### Finding the thickness of a hydrogen-capped film with (110) faces that gives SiGe (zinc blende) the wanted ionisation energy

The question is simple to state: what thickness of a hydrogen-capped film with (110) faces gives SiGe (zinc blende) an ionisation energy of 4.945 eV, to within 0.010 eV? Calculations with HSE06@PBE in GPAW provide the answer. Before these calculations, I relaxed the crystal structures with PBE. The settings at which I am able to carry out runs are 6, 7.9, 9.9 and 11.9 Å.

A run at 11.9 Å comes first, and it yields 4.830 eV. My first run used a setting at the end of the range, and its value came out too low. Only settings on one side remain, so I try 9.9 Å next, which gives 4.875 eV.

The direction was right and the step too small. At 6 Å, further on, the value is 5.098 eV. The runs at 6 Å and 9.9 Å bracket the target. A run at 7.9 Å, in between, gives 4.952 eV. That is close enough to the target of 4.945 eV, and I stop after four runs.